To find which of 12 crystals of space group I-4m2 has a minimum optical phonon frequency of 50.1 cm⁻¹ within 6.0 cm⁻¹, candidates are calculated singly with LDA in VASP.

Below is the bulk modulus of each candidate, taken from earlier calculations.

| candidate | bulk modulus (GPa) |
|---|---|
| YTaO4 | 181.41 |
| Hf2SiSnO8 | 226.57 |
| TaSi2C3 | 217.86 |
| Ga5SbAs2P2 | 75.30 |
| GaIn2P3 | 76.23 |
| TiWO4 | 208.60 |
| Mg2CdHg2S5 | 64.49 |
| ZrGeO4 | 192.35 |
| GaIn2Sb3 | 49.00 |
| Mg2CdHg2Te5 | 43.04 |
| Mg2CdHg2Se5 | 54.38 |
| LuTaO4 | 190.74 |

Earlier data on crystals of space group I-4m2 show that the minimum optical phonon frequency is mostly higher where the bulk modulus is higher. This holds for crystals of space group I-4m2 and directs the search.

A first calculation for Hf2SiSnO8 yields 58.5 cm⁻¹. Since the value is above the target, TaSi2C3 is chosen for its lower bulk modulus of 217.86 GPa. Its result is 147.6 cm⁻¹. Against expectation, TaSi2C3 gives a value further from the target. The bulk modulus is not the whole story, and further candidates follow. Since the value is above the target, GaIn2P3 is chosen for its lower bulk modulus of 76.23 GPa. Its result is 62.9 cm⁻¹. A straight line through the last two results puts the target at a bulk modulus of about 54.83 GPa. Mg2CdHg2Se5 comes nearest among those left, at 54.38 GPa, and gives 22.4 cm⁻¹. Linear estimation places the target at a bulk modulus near 69.32 GPa. Among the candidates left, Mg2CdHg2S5 lies nearest, at 64.49 GPa, and its result is 26.8 cm⁻¹. Too low, so the search moves to a higher bulk modulus. Ga5SbAs2P2, with 75.30 GPa, gives 51.8 cm⁻¹. The search ends with this crystal, which meets the target of 50.1 cm⁻¹ after six runs.